A search of crystals that contain indium for a chosen effective electron mass

The aim is to identify, among 12 crystals that contain indium, a crystal with an effective electron mass of 0.401 mₑ within 0.010 mₑ, calculating the effective electron mass of one candidate after another with LDA in GPAW. Structural relaxation was done separately, with PBEsol, prior to the calculations reported here.

Earlier calculations give the band gap of each candidate, as listed in the table below.

```
candidate    structure  band gap (eV)
ScAlGa3InN6         Cm          1.755
ScInO3             R3c          2.796
YGa2InO6         P-3m1          1.864
In3BP4           P-43m          0.491
Ga2In2AsP3        Amm2          0.481
Al2GaInO6           Cm          2.583
Y3Al2InN6         P31m          1.208
Ga4InN5            I-4          1.328
Al2In3As4P          Cm          0.433
Al3InO6             Cm          1.479
AlGa2InO6           R3          2.648
ScAl2InO6        P-3m1          2.913
```

For crystals that contain indium, earlier calculations indicate that where the band gap is larger, the effective electron mass is mostly larger as well. This trend steers the search. The first candidate is ScAl2InO6, with a calculated effective electron mass of 0.444 mₑ. Since the result lies above the target, the next candidate should have a smaller band gap. The crystal Al2GaInO6, with 2.583 eV, gives 0.299 mₑ. Following a straight line through the last two results, the target should lie at a band gap of about 2.815 eV. The nearest candidate still available is ScInO3, with 2.796 eV, and it gives 0.397 mₑ. With this the result falls inside the tolerance, which identifies the crystal that was looked for.